# Finding a crystal with a given net spin moment per atom among crystals of space group P4/mmm

This study searches among 14 crystals of space group P4/mmm for one with a net spin moment per atom of 1.61 μB, to within 0.04 μB, calculating candidates one by one with r2SCAN+SOC in VASP. Structural relaxation was carried out in advance with r2SCAN, and the values were calculated for those structures. Earlier calculations provide the density of states near the Fermi level for every candidate. These values are collected in the following table.

```
candidate   DOS within 0.2 eV of the Fermi level (states/eV per atom)
TaRuPb2O6                                                       0.214
NiPt                                                            1.029
Mn5Al4Ga                                                        0.525
CdCoO2                                                          0.224
Ba2TaFeO6                                                       0.153
Mn2AlCo4Ge                                                      0.440
MnAl2                                                           0.447
MnGa2                                                           0.399
Al4CoNi3                                                        0.356
LaTiAl2O6                                                       0.132
MnIn2                                                           0.514
CaNiO2                                                          0.477
MgTiPt2                                                         0.392
TaFePb2O6                                                       0.111
```

Earlier results for crystals of space group P4/mmm show that those with a higher density of states near the Fermi level mostly have a larger net spin moment per atom. This trend guides the choice of the next candidate. Starting with MnIn2, we obtain 1.12 μB. The value is below the target. The next candidate therefore has a higher density of states near the Fermi level: Mn5Al4Ga, at 0.525 states/eV per atom, gives 1.61 μB. Its result matches the target of 1.61 μB within the tolerance, so the search stops after two runs with this crystal.